### Search over biaxial strain in the (001) plane for a target mean nearest-neighbour distance of AlGa2BN4 (P-42m)

At which biaxial strain in the (001) plane does AlGa2BN4 (P-42m) reach a mean nearest-neighbour distance of 1.7635 Å, within 0.0007 Å? This is determined by calculations with rev-vdW-DF2 in VASP. The permitted settings are 0, +0.75, +1.5 and +2.25 %. No other values can be requested.

A first calculation at 0 % gives 1.7493 Å. +0.75 % is chosen next. The value so far is too low, and stretching a crystal usually moves its atoms apart. The run with +0.75 % gives 1.7540 Å. A straight line through the last two runs reaches the target at about +2.27 %. The nearest available setting is +2.25 %, which gives 1.7633 Å. With 1.7633 Å at +2.25 %, the target of 1.7635 Å is met after three runs.

Table of runs, in the order performed:

```
strain (%)  mean nearest-neighbour distance (Å)
0                                        1.7493
0.75                                     1.7540
2.25                                     1.7633
```